Looking for the biaxial strain in the (0001) plane that gives YTaCu8Ag2 (R3m) a strain normal to the plane of -1.0 % (within 0.2 %). Using SevenNet-l3i5 in SevenNet. The available settings are -2, -1, +1 and +2 %. Nothing in between can be run.

Started at -1 %. Result: 1.1 %. So far the value is too high. We know that a crystal that is stretched in a plane usually gets thinner across it. That points to +2 %, which gives -2.0 %. A line through the last two points hits the target near +1.0 %. Closest option is +1 %. Got -1.1 %. This meets the target of -1.0 %. Done after three runs.

Run list, oldest first:

<table>
<tr><th>strain (%)</th><th>normal strain (%)</th></tr>
<tr><td>-1</td><td>1.1</td></tr>
<tr><td>2</td><td>-2.0</td></tr>
<tr><td>1</td><td>-1.1</td></tr>
</table>